We look for a crystal with an effective electron mass of 0.198 mₑ, give or take 0.010 mₑ, among 11 crystals of space group P-43m that contain phosphorus. Each candidate is calculated in turn with PBEsol in Quantum ESPRESSO 7.5. For each candidate, the minimum direct gap from earlier calculations is listed here.

| candidate | minimum direct gap (eV) |
|---|---|
| Al4As3P | 1.22 |
| Sn3P4 | 0.76 |
| LiPF4 | 3.44 |
| Al4P3N | 0.53 |
| GaIn3P4 | 0.75 |
| Al4AsP3 | 1.15 |
| Al3InP4 | 1.64 |
| Al4Sb3P | 0.87 |
| B4PN3 | 1.54 |
| AlGa3P4 | 1.52 |
| Ga3InP4 | 1.16 |

To choose among the candidates, we relied on a trend seen in earlier results for crystals of space group P-43m that contain phosphorus: a larger minimum direct gap mostly comes with a larger effective electron mass. The first candidate is AlGa3P4, and its effective electron mass comes out as 0.314 mₑ. To bring the value down, we take Al4As3P, which has a smaller minimum direct gap (1.22 eV). This gives 0.297 mₑ. Since the value is too high, the next choice is Al4AsP3, with a smaller minimum direct gap of 1.15 eV. Its result is 0.292 mₑ. Too high, so we move to a smaller minimum direct gap. The candidate Al4Sb3P has 0.87 eV and gives 0.204 mₑ. This is within the tolerance of the target value, so this crystal is the one we wanted and no further candidates need to be checked.